We search for the pressure at which the density of Cs2BaZrS4 (P-3m1) reaches 4.27 g/cm³ within 0.01 g/cm³, using PBE calculations in SIESTA. The available settings are limited to 0, 0.5, 1 and 2 GPa.

A first run at 0 GPa gives a value of 4.13 g/cm³. The current value is too low. Since pressure raises the density, the next run uses 1 GPa and gives 4.27 g/cm³. This satisfies the tolerance, and the search concludes.